The aim is to find the share of Li replaced by Na at which LiH (rock salt) attains a mean nearest-neighbour distance of 2.229 Å, to within 0.020 Å. Calculations with PBEsol in GPAW provide the answer. Only the settings 0, 25, 50, 75 and 100 % enter the calculations, so the answer must come from among them.

We begin at 100 % and obtain 2.389 Å. With the first run at the edge of the range and its value too high, every remaining candidate lies on one side. The search turns to 50 % and obtains 2.224 Å. This meets the target of 2.229 Å within the tolerance, so no further runs are needed. An interpolation between the runs locates exactly 2.229 Å near 51.5 %.